Which of 10 films with (010) faces has an ionisation energy of 7.05 eV, within 0.06 eV? The ionisation energy is calculated with PBEsol in Quantum ESPRESSO for one candidate at a time. Previously calculated band gaps of the candidates are as follows.

| candidate | crystal structure | film | band gap (eV) |
|---|---|---|---|
| Ga4InAs2P3(010) | Cm | 7.9 Å | 1.05 |
| Si7Sn(010) | Cmm2 | 14.3 Å, H-capped | 0.30 |
| Mg4CdO5(010) | Immm | 4.4 Å | 2.21 |
| Ca2ZrSnS6(010) | P2_1/c | 7.0 Å | 1.24 |
| Al2BAs3(010) | Imm2 | 22.8 Å | 0.50 |
| NaAgH2F4(010) | C2/m | 3.5 Å | 3.23 |
| TaAlO4(010) | C2/c | 15.0 Å | 3.08 |
| Al2GaAsP2(010) | Imm2 | 11.7 Å | 0.95 |
| Bi4Te3S3(010) | Cm | 4.2 Å | 1.35 |
| AlGa2N3(010) | Immm | 4.2 Å | 1.43 |

For films with (010) faces, earlier results indicate that band gaps and ionisation energies mostly rise together. Candidates are chosen accordingly.

Starting with Ca2ZrSnS6(010), the calculation gives 5.88 eV. That is too low. Next comes a crystal with a larger band gap: TaAlO4(010), at 3.08 eV. It gives 7.03 eV. This crystal is the one sought. Search complete.